The aim is to find the strain along [11-20] under uniaxial stress that brings the minimum direct gap of AlP (wurtzite) to 2.82 eV, within 0.02 eV. This is done by a sequence of calculations with r2SCAN in the unnamed code. Prior to these calculations, the structures had been relaxed with PBEsol. The settings open to calculation are restricted to 0, +1, +2 and +3 %.

At 0 %, the first run yields 2.92 eV. A value that is too high was obtained in the first run, which used the end point of the range of settings. The remaining settings all lie on one side of it, and +2 % is taken next. It gives 2.71 eV.

A straight line through the last two runs reaches the target at about +1.0 %. The nearest available setting is +1 %, which gives 2.82 eV. The tolerance is thereby met, and no further runs are needed.